**Searching among films with (100) faces for a set value of ionisation energy**

Among 10 films with (100) faces, which one has an ionisation energy of 7.887 eV? The tolerance is 0.100 eV. Candidates are calculated one after another with PBEsol in Quantum ESPRESSO.

The candidates and their mean nearest-neighbour distances, known from earlier calculations, are shown in the table below.

```json
[
  {"candidate": "Pb4TeSe3(100)", "crystal structure": "C2/m", "film": "21.4 Å", "mean nearest-neighbour distance (Å)": 2.946},
  {"candidate": "HfO2(100)", "crystal structure": "P4_2/nmc", "film": "8.9 Å", "mean nearest-neighbour distance (Å)": 2.051},
  {"candidate": "SiO2(100)", "crystal structure": "rutile", "film": "12.6 Å", "mean nearest-neighbour distance (Å)": 1.745},
  {"candidate": "SnO2(100)", "crystal structure": "rutile", "film": "4.8 Å", "mean nearest-neighbour distance (Å)": 2.019},
  {"candidate": "Hg3Te2Se(100)", "crystal structure": "I-4m2", "film": "4.5 Å", "mean nearest-neighbour distance (Å)": 2.674},
  {"candidate": "MgCd4Te3Se2(100)", "crystal structure": "I-4m2", "film": "6.7 Å", "mean nearest-neighbour distance (Å)": 2.673},
  {"candidate": "LiTaO3(100)", "crystal structure": "Cmcm", "film": "6.6 Å", "mean nearest-neighbour distance (Å)": 1.875},
  {"candidate": "GeSnO4(100)", "crystal structure": "Cmmm", "film": "12.9 Å", "mean nearest-neighbour distance (Å)": 1.909},
  {"candidate": "LaGaO3(100)", "crystal structure": "Pnma", "film": "8.3 Å", "mean nearest-neighbour distance (Å)": 2.024},
  {"candidate": "Sc2AlN3(100)", "crystal structure": "Cmc2_1", "film": "5.3 Å", "mean nearest-neighbour distance (Å)": 1.966}
]
```

For films with (100) faces, earlier results link the mean nearest-neighbour distance and the ionisation energy. Where the mean nearest-neighbour distance is larger, the ionisation energy is mostly lower. This guides the selection.

The calculation for MgCd4Te3Se2(100) comes first. It yields 5.229 eV.

Too low, so we move to a smaller mean nearest-neighbour distance. The candidate is HfO2(100), at 2.051 Å. The calculation yields 5.124 eV.

HfO2(100) does not follow the rule of thumb. Its result lies further from the target, so other factors besides mean nearest-neighbour distance matter. As the value is too low, LiTaO3(100) is calculated next, its mean nearest-neighbour distance being smaller at 1.875 Å. The result is 7.898 eV.

The search stops at LiTaO3(100). Its value of 7.898 eV lies close enough to 7.887 eV.